Cs2O (R-3m): finding the biaxial strain in the (0001) plane that gives the wanted density

For Cs2O (R-3m), which biaxial strain in the (0001) plane gives a density of 4.681 g/cm³? A result within 0.010 g/cm³ counts. We find out with PBEsol in VASP 6.6.1. Pick from -1.5, 0, +1.5 and +3 %. Those are the only settings we can run.

First run: at 0 %, we get 4.613 g/cm³.

With the value too low, we look to what we know: stretching a crystal usually lowers its density. This points to -1.5 %, which gives 4.675 g/cm³.

Good, that is within the tolerance. No more runs are needed.